Control of the mean nearest-neighbour distance of SrSe (rock salt) by the biaxial strain in the (001) plane

Using PBEsol in GPAW 26.7.0, we determine the biaxial strain in the (001) plane at which SrSe (rock salt) attains a mean nearest-neighbour distance of 2.985 Å, to within 0.006 Å. We compute this quantity only at -3.6, -2.4, -1.2 and 0 %.

We start at 0 % and obtain 3.101 Å. Because stretching a crystal usually moves its atoms apart and the present value is too high, we choose -1.2 % as the next setting. It gives 3.063 Å. From a linear estimate, the target lies at about -3.7 %. The nearest setting we can use is -3.6 %, and it yields 2.989 Å. The result meets the tolerance, and no further runs are needed.